# Tuning the minimum direct gap of BaZrTiSnO6 (P4mm) by biaxial strain in the (001) plane

The minimum direct gap of BaZrTiSnO6 (P4mm) is to be brought to 1.99 eV, within 0.01 eV, by choosing the biaxial strain in the (001) plane. The calculations use SIESTA with PBEsol. The structures entering these calculations are those obtained earlier by relaxation with r2SCAN. Calculations can be done at -2.25, -1.5, -0.75 and 0 % and at no other setting.

At -1.5 %, the first run gives 2.10 eV. This is too high, and one run does not show which way to go, so a second run is made at -2.25 %. It gives 2.14 eV. A linear estimate from the last two runs puts the target at about +0.56 %. The nearest available setting, 0 %, gives 1.99 eV. The result lies close enough to 1.99 eV, so the search stops after three runs.